**Picking one of the crystals that contain indium by its band gap**

Which of 11 crystals that contain indium has a band gap of 1.28 eV, within 0.06 eV? To find out, I calculated the band gap for one candidate at a time. I used PBE in GPAW 26.7.0. A relaxation with LDA was done first. The calculations here use the resulting structures. The table below shows the known mean atomic mass of each candidate.

```
candidate       structure  mean atomic mass (u)
InBiSeO2             I4mm                    87
GaIn2AsP2            Imm2                    73
AlIn3O6                R3                    47
In2AsP              P-4m2                    84
GaIn3SbP3             R3m                    79
AlInSe3          P6_3/mmc                    76
AlInBiP                Pm                    95
In2SbP                 Cm                    96
ScAl6Ga3In2P12         P1                    42
AlInS3           P6_3/mmc                    48
AlInTe3          P6_3/mmc                   105
```

Earlier results for crystals that contain indium show a trend. Those with a higher mean atomic mass mostly have a smaller band gap. We use this to guide the choice.

I started with AlIn3O6. The calculation gives 2.00 eV. This is too high. The next choice is AlInSe3, which has a higher mean atomic mass of 76 u. Its result is 0.00 eV. The result falls short of the target. The next crystal needs a lower mean atomic mass. AlInS3 fits this with 48 u. Its result is 1.27 eV. AlInS3 meets the target with 1.27 eV. This took three runs.